The search covers 15 films with (110) faces and seeks an electron affinity of 3.910 eV, within 0.100 eV, using PBE+D3 in GPAW for one candidate after another. The crystal structures come from an earlier relaxation with a different method, PBEsol. Earlier calculations give the band gap of each candidate, as the following table lists.

```
candidate      crystal structure                    film  band gap (eV)
ZnCl2(110)                 I-42d                   7.8 Å          3.874
ZnSnP2(110)                I-42d                   7.9 Å          0.681
CdTe(110)            zinc blende                  11.5 Å          1.355
ZnSnSbAs(110)                  –  9 Å, As at the surface          0.307
LiCl(110)              rock salt                  16.1 Å          5.237
ZnSnSbP(110)                   –   9 Å, P at the surface          0.325
MgO(110)               rock salt                  17.9 Å          2.204
HgS(110)             zinc blende                  18.7 Å          0.281
Cd2SeS(110)               P4/mmm                   5.5 Å          0.777
InAs(110)            zinc blende                   6.4 Å          0.397
AlAs(110)            zinc blende                   6.0 Å          0.264
MgCdSe2(110)               I-42d                   8.5 Å          2.092
Ga2AsP(110)                I-42d                  13.7 Å          0.841
InCuSe2(110)               I-42d                   8.2 Å          0.677
Si2N2O(110)               Cmc2_1                   9.4 Å          3.671
```

Earlier results for films with (110) faces show that those with a larger band gap mostly have a smaller electron affinity. This guides the choice of candidates.

The first candidate is Cd2SeS(110). Its electron affinity is 4.565 eV. Since the value lies above the target, the search picks MgCdSe2(110), whose band gap of 2.092 eV is larger. It gives 3.942 eV. The crystal therefore fits the target, which ends the search.